Tuning the band gap of WO3 (P4/ncc) by biaxial strain in the (001) plane

The task is to find the biaxial strain in the (001) plane for which the band gap of WO3 (P4/ncc) equals 2.33 eV, allowing 0.04 eV. Runs are done with HSE06 in the unnamed plane-wave code. We are restricted to -2, -1, 0 and +2 %. Any other setting cannot be run.

The first calculation, at 0 %, comes out at 2.03 eV. Too low so far, and one run does not show which way to move. Second run at +2 %: 1.70 eV. A straight line through the last two runs reaches the target at about -1.8 %. Nearest available setting is -2 %, which gives 2.53 eV. From a linear estimate the target lies at about -1.0 %. The run at -1 %, as near as is available, gives 2.32 eV. Inside the tolerance, so search finished. Total: four runs.